# Finding the biaxial strain in the (100) plane that gives GaAlN2 (Pmn2_1) a chosen minimum direct gap

The question here is at which biaxial strain in the (100) plane the minimum direct gap of GaAlN2 (Pmn2_1) reaches 2.98 eV, within 0.04 eV. I answered it with PBEsol calculations in VASP. Runs are possible only at the following settings: -3, -1.5, 0, +1.5 and +3 %.

The first run, at 0 %, gives 2.89 eV. The result is below the target. With only one run, the direction is not yet known. A second run at -1.5 % gives 3.09 eV. The settings -1.5 % and 0 % are neighbours. The target of 2.98 eV lies between their results. Neither result is within the tolerance. The closest one is 0 %, with 2.89 eV. A straight line between the two results reaches the target at about -0.7 %.